# Cs2RbBiF6 (Fm-3m): finding the biaxial strain in the (001) plane that gives a chosen mean nearest-neighbour distance

Which biaxial strain in the (001) plane gives Cs2RbBiF6 (Fm-3m) a mean nearest-neighbour distance of 2.5777 Å, within 0.0009 Å? To find out, we ran PBE calculations in GPAW at several settings. Only the settings -0.8, 0, +0.8 and +1.6 % were available for the runs.

At 0 %, the starting point, the result is 2.5727 Å. With the value too low, the choice of the next setting follows from the fact that stretching a crystal usually moves its atoms apart. Accordingly, +1.6 % is tried next, and it yields 2.5780 Å. This lies within the tolerance, which completes the search. Between the runs, the interpolated setting for exactly 2.5777 Å is about +1.509 %.